For Ba2ZrPbO6 (P4/mmm), the strain along [001] under uniaxial stress is varied until the minimum direct gap reaches 1.738 eV within 0.050 eV, with each run calculated by GLLB-SC in GPAW 26.7.0. The crystal structures had been relaxed with PBEsol before these calculations. At settings other than -3, -1.5, 0, +1.5 and +3 %, no runs could be done.

Starting at +3 % gives a value of 1.615 eV. With the first run at the limit of the range and its value too low, only the settings on the far side were left to try. 0 % came next and gave 2.077 eV.

A linear estimate from the last two runs puts the target at about +2.2 %, so the next run is at +1.5 %, the nearest setting available. It gives 1.841 eV. The target of 1.738 eV lies between the results for +1.5 % and +3 %, which are neighbours among the available settings. Neither result is within the tolerance, so the search found no matching setting. The nearest is +1.5 % at 1.841 eV, and linear interpolation puts the target at about +2.2 %.